# Selecting a crystal from the point defects in crystals that contain boron by its maximum gap near the Fermi level

Calculations with VASP 6.6.1 at the r2SCAN level were carried out candidate by candidate to find which of 16 point defects in crystals that contain boron has a maximum gap near the Fermi level of 2.211 eV within 0.100 eV.

Table entries below give the distance to the site's neighbours of each candidate as known from earlier calculations.

| candidate | crystal structure | defect | mean distance to neighbours (Å) |
|---|---|---|---|
| BSb | zinc blende | Be-doped, cell of 32 atoms | 2.3426 |
| CuBS2 | I-42d | Si-doped, cell of 32 atoms | 2.1484 |
| NaMgBO3 | C2/c | 16.7% Ge | 1.7474 |
| BPO4 | I-4 | Ge-doped, cell of 30 atoms | 1.9039 |
| B3As2P | Imm2 | Ge-doped, cell of 30 atoms | 2.0755 |
| RhBO3 | R-3c | Pb-doped, cell of 40 atoms | 2.2801 |
| BP | wurtzite | 4.17% Sn | 2.3537 |
| Al2BP3 | P3m1 | Cd-doped, cell of 24 atoms | 2.4705 |
| Al2GaBP4 | Pmm2 | Ge-doped, cell of 32 atoms | 2.4272 |
| B4SbAs3 | Cm | 8.33% Si | 2.0399 |
| B5Sb2AsP2 | R3m | Bi-doped, cell of 30 atoms | 2.2722 |
| BN | zinc blende | Cl-doped, cell of 32 atoms | 1.9929 |
| GaB2As3 | P3m1 | Si-doped, cell of 24 atoms | 2.3668 |
| Ga3B4P7 | I-4m2 | 16.7% Ge | 2.3036 |
| KNa2BN2 | I4/mmm | Pb-doped, cell of 30 atoms | 2.7057 |
| BAs | zinc blende | P-doped, cell of 54 atoms | 1.9950 |

For point defects in crystals that contain boron, earlier results indicate that the maximum gap near the Fermi level is mostly smaller where the distance to the site's neighbours is larger. We use this to guide the choice.

The search starts with BP with 4.17% Sn, which yields a maximum gap near the Fermi level of 1.009 eV. Since the result falls short of the target, we moved to a smaller distance to the site's neighbours and calculated B4SbAs3 with 8.33% Si (2.0399 Å), obtaining 0.885 eV. This result for B4SbAs3 with 8.33% Si goes against the rule of thumb, moving away from the target, and so the distance to the site's neighbours cannot be all that matters. As the result is too low, NaMgBO3 with 16.7% Ge was taken next because of its smaller distance to the site's neighbours, 1.7474 Å, and it gives 2.224 eV. As this value agrees with 2.211 eV within the tolerance, this is the crystal sought, and the search ends here.